Target: a volume per atom of 22.66 Å³ for HfPtSe4 (P2/m), within 0.05 Å³, reached by adjusting the biaxial strain in the (100) plane. Method: PBE+D3(BJ), in VASP. We can perform runs at -2, -1, 0, +1 and +2 %, but at no other settings.

We begin at -2 %, which yields 21.89 Å³.

So far the result is too low. It is known that stretching a crystal usually gives it more volume. The search therefore continues with -1 %, and the calculation returns 22.15 Å³.

A straight line through the last two runs reaches the target at about +1.0 %. The nearest available setting is +1 %, which gives 22.64 Å³.

This value satisfies the tolerance, so the protocol stops at this point.